Searching crystals of space group P1 for a target band gap

The search covers 10 crystals of space group P1. The goal is a band gap of 3.189 eV, within 0.100 eV. One by one, candidates get a PBE calculation in SIESTA.

For each candidate, the formation energy comes from earlier calculations. They are listed here.

| candidate | formation energy (eV/atom) |
|---|---|
| LuTaO4 | -3.208 |
| Si2GeSn3S12 | -0.354 |
| NaCa2LiSi2H2O8 | -2.533 |
| MgZn2HgSe2S2 | -0.742 |
| SiGeSnO6 | -1.759 |
| Si2GeSn3O12 | -1.661 |
| AlGaIn2Se3S3 | -0.618 |
| Co2Ni2SiGe3 | -0.278 |
| Si2GeSn3Se12 | -0.252 |
| Al3In5O12 | -2.030 |

Earlier results for crystals of space group P1 show a pattern. Those with a higher formation energy mostly have a smaller band gap. This guides the choice of the next candidate. For SiGeSnO6, the first candidate, the band gap is 2.576 eV. The result is below the target. We turn to a crystal with a lower formation energy: Al3In5O12, at -2.030 eV/atom. Its result is 1.671 eV. The result for Al3In5O12 moved away from the target, against the rule of thumb. So the formation energy is not all that counts. The search goes on. To bring the value up, we need a lower formation energy. LuTaO4 has -3.208 eV/atom and gives 3.134 eV. This is the crystal the search was looking for.